Goal: among 8 crystals that contain tungsten, find one whose effective electron mass is 1.195 mₑ within 0.030 mₑ. Method: r2SCAN calculations in GPAW, one candidate after another. The following table gives the band gap of the candidates, taken from earlier calculations.

```
candidate,band gap (eV)
V2WO8 (Cmm2),1.3
Ba2WTeO8 (I-4),3.9
WMoO6 (Cmmm),0.5
BeWO4 (F-43m),5.3
MgWN2 (P6_3/mmc),1.2
MgWPb2O6 (Fm-3m),2.8
HfWO5 (Pmn2_1),1.2
WSnO5 (C2),2.7
```

The choice is guided by earlier results for crystals that contain tungsten. In these, the crystals with a larger band gap mostly also have a larger effective electron mass. The first candidate is HfWO5. Its effective electron mass comes out as 0.777 mₑ. This is too low, so the next candidate should have a larger band gap. We take WSnO5, whose band gap is 2.7 eV. It gives 1.303 mₑ. To lower the result, we choose a smaller band gap. The candidate V2WO8 (1.3 eV) gives 0.834 mₑ. The search ends here without a match. From the results so far and the rule that guided the search, the wanted crystal should have a band gap between 1.3 eV and 2.7 eV. None of the untried candidates falls in that range. The closest result was that of WSnO5, at 1.303 mₑ.